To find the strain along [001] under uniaxial stress at which Ti3Al2Ni3 (Pm) has a volume per atom of 13.86 Å³ within 0.01 Å³, runs at several settings are calculated with PET-OMat-S in UPET 0.3.1. Calculations are available only at -2, -1, 0, +1 and +2 %.

Starting at +1 %, the result is 13.82 Å³.
The value found up to this point is too low. Stretching a crystal usually gives it more volume, so the search moves to +2 %, where the result is 13.86 Å³.
The target is reached within the tolerance, and the search finishes here.